For ScNbO4 (Cmmm), the biaxial strain in the (010) plane is varied until the density comes within 0.02 g/cm³ of 4.72 g/cm³, with each setting calculated in GPAW at the PBE level. The available settings are limited to -2.4, -1.2, 0, +1.2 and +2.4 %, and no runs are possible at other values.

The search is started at 0 %, where 4.63 g/cm³ is found. The next setting is −1.2 %, since the value so far is too low and stretching a crystal usually lowers its density. The run with −1.2 % returns 4.72 g/cm³. With this result inside the tolerance, the search is complete after two runs.